### Locating a target band gap among crystals that contain aluminium

A band gap of 3.245 eV, to within 0.100 eV, is the aim of a search among 11 crystals that contain aluminium. Candidates are calculated one at a time with AM05 in Quantum ESPRESSO. The geometries were taken from an earlier relaxation with PBEsol. Known values of the mean atomic mass are given for all candidates in the following table.

| candidate | mean atomic mass (u) |
|---|---|
| ScZnAlO4 (R3m) | 29 |
| Al6Ni4CuPt (Pm) | 55 |
| La2ScAlO6 (P4/mmm) | 45 |
| CaAlPbBiO6 (F-43m) | 58 |
| BaAl4 (I4/mmm) | 49 |
| BaHfAl2O6 (R32) | 47 |
| TaAlC2 (P3m1) | 58 |
| MgAl4CdO8 (F-43m) | 27 |
| Sr2TaAlO6 (R-3) | 48 |
| LuAlGa2O6 (R3) | 44 |
| AlCuTe2 (Pmn2_1) | 86 |

For crystals that contain aluminium, a higher mean atomic mass has mostly been found together with a smaller band gap. The next candidate is chosen on this basis.

For Al6Ni4CuPt, taken first, the band gap is found to be 0.000 eV. Too low a value is obtained, so the search moves to a lower mean atomic mass. For MgAl4CdO8, with 27 u, the result is 3.556 eV. The last two results, joined by a straight line, suggest a mean atomic mass of about 29 u. Among those left, ScZnAlO4 (29 u) is closest, and it gives 3.218 eV. This crystal is therefore the one sought, and the search is ended.